Calculations with PBE+D3(BJ) in the unnamed plane-wave code were made, one candidate at a time, to find which of 12 crystals of space group Pm reached a density of 7.2 g/cm³, within 0.1 g/cm³. Each candidate's mean atomic mass was available in advance and is shown in the table below.

```
candidate      mean atomic mass (u)
Sb4Te4SeS                       111
ScNbSe2S2                        60
As4Se2S2BrCl3                    59
TiSnSe3S                         73
CrMoSe6                          78
CrMoO6                           30
CrMoS6                           43
Hf2Se3S3                         86
ZnSnF6                           37
V2W2SeS7                         64
Bi2Sb2Te5Se                     138
Sc3SbTe3Se3                      88
```

Earlier results for crystals of space group Pm showed that those with a higher mean atomic mass mostly had a higher density, and this guided the choice of candidates. Starting with ZnSnF6, the density was found to be 4.6 g/cm³. This was too low, so a crystal with a higher mean atomic mass was tried next: Sc3SbTe3Se3, with a mean atomic mass of 88 u. It gave 5.4 g/cm³. The result was too low. A candidate with a higher mean atomic mass was therefore chosen, Bi2Sb2Te5Se at 138 u, and it gave 7.2 g/cm³. This crystal met the target within the tolerance, which concluded the search after three runs.